We look for a crystal with a volume per atom of 20.937 Å³, within 0.300 Å³, among 8 crystals that contain zirconium, calculating one candidate after another with PBEsol in VASP. The candidates and their known values of mean atomic mass are these:

| candidate | structure | mean atomic mass (u) |
|---|---|---|
| CaZrN2 | R-3m | 39.8 |
| Zr8SiCN6 | C2/m | 53.4 |
| Zr2Al2O7 | C2/m | 31.7 |
| ZrMo3Si8 | C222 | 50.3 |
| Zr6In2Ni | P-62m | 92.9 |
| Zr2AlSi2 | Immm | 53.1 |
| Zr3HfS8 | P4/mmm | 59.1 |
| ZrAg3B2 | P6/mmm | 72.7 |

Looking at earlier results for crystals that contain zirconium, a higher mean atomic mass generally comes with a larger volume per atom. This trend, limited to crystals that contain zirconium, shapes the search.

1. We start with ZrMo3Si8, which gives 13.979 Å³.
2. To bring the value up, the next choice has a higher mean atomic mass: Zr6In2Ni, at 92.9 u, giving 20.863 Å³.

This is the crystal being sought, so the search ends here.